The question is which pressure brings the lattice parameter c of GaAl3N4 (P-4m2) to 8.62 Å, within 0.01 Å. Runs with PBEsol+D3 in GPAW are used to find it. The search is restricted to 0, 5, 10, 15 and 20 GPa, since runs are possible at these settings alone.

The initial setting is 0 GPa. It gives 8.81 Å. It is known that pressure usually shortens the lattice parameters. With the current value too high, this fixes the side on which the next setting lies. The run at 10 GPa gave 8.68 Å.

A straight line through the last two runs reaches the target at about 14.6 GPa. The nearest available setting is 15 GPa, which gives 8.62 Å. This value is within the tolerance. The search ends after three runs.